Selecting point defects in crystals that contain carbon by change in volume per atom

Target: a change in volume per atom of -2.45 % (within 0.20 %) among 15 point defects in crystals that contain carbon. Candidates are calculated one at a time with optB88-vdW using CP2K.

Earlier calculations give the distance to the site's neighbours of each candidate, listed below.

```
candidate	crystal structure	defect	mean distance to neighbours (Å)
SiSn3C4	P-43m	P-doped, cell of 32 atoms	2.4393
NbSiC2	P3m1	25% N	2.0517
ZrHf2CN2	I4mm	25% Ti	2.2583
Hf3TiC4	Cmmm	16.7% Nb	2.2879
HfTaC2	R-3m	25% Sc	2.2881
Si9GeC2	Cm	In-doped, cell of 24 atoms	2.1963
HfTiCN	P4mm	25% Zr	2.2563
Ti2NbCN2	Imm2	25% P	2.4332
Zr2CN	R-3m	14.3% B	2.3490
Sn5C3	P-43m	Bi-doped, cell of 32 atoms	2.7378
SnC	wurtzite	Sb-doped, cell of 36 atoms	2.2398
Nb2AlMo2C3	P6_3/mmc	25% W	2.0972
TaMo2C3	P-6m2	4.17% S	2.3735
SiC	Imm2	25% N, −3% biaxial strain in the (110) plane	1.8739
TaNbC2	R-3m	W-doped, cell of 28 atoms	2.2324
```

In earlier results for point defects in crystals that contain carbon, those whose distance to the site's neighbours is larger mostly have a larger change in volume per atom. The selection follows this rule, restricted to point defects in crystals that contain carbon.

Starting with Bi-doped Sn5C3, the calculated change in volume per atom is 0.68 %. The result exceeds the target. Next is P-doped SiSn3C4, whose distance to the site's neighbours is smaller at 2.4393 Å, and it gives 3.58 %. The result for P-doped SiSn3C4 moved away from the target, against the rule of thumb, so the distance to the site's neighbours is not all that counts. The search continues. The next candidate, NbSiC2 with 25% N, has a smaller distance to the site's neighbours of 2.0517 Å and gives -2.48 %. This crystal is the one that was looked for. No further candidates are checked.